### Screening films that contain gallium by electron affinity

Which of 11 films that contain gallium has an electron affinity of 3.501 eV, within 0.060 eV? Electron affinity is calculated one candidate at a time with HSE06@PBE in GPAW. Structures were relaxed beforehand with r2SCAN. Earlier calculations give the band gap of each candidate:

```
candidate           crystal structure    film  band gap (eV)
Al4GaSb4As(010)                    Cm   6.5 Å            0.7
Ga2AsP(11-20)                     R3m   5.9 Å            1.0
Al2GaAs2P(010)                   Imm2   5.9 Å            1.2
Li3AlGa2Se3S3(010)                 Cm  11.0 Å            3.0
LiGaSe2(110)                    I-42d   6.2 Å            3.3
AlGa2As2P(010)                   Imm2   5.9 Å            0.9
AlGaBAs3(11-20)                  P3m1   7.7 Å            1.4
Ga4InP5(010)                       Cm   3.9 Å            2.6
GaAlN2(100)                    Pca2_1  10.9 Å            3.4
GaAlP2(11-20)                    P3m1   3.8 Å            2.9
GaInP2(11-20)                    P3m1   8.0 Å            2.4
```

Among films that contain gallium, a larger band gap has mostly gone with a smaller electron affinity in earlier results. The choice follows this.

1. First candidate: Al4GaSb4As(010), electron affinity 4.625 eV.
2. To bring the result down, GaInP2(11-20) was tried, having a larger band gap of 2.4 eV. It gives 3.462 eV.

This crystal meets the target of 3.501 eV within tolerance. Search ends.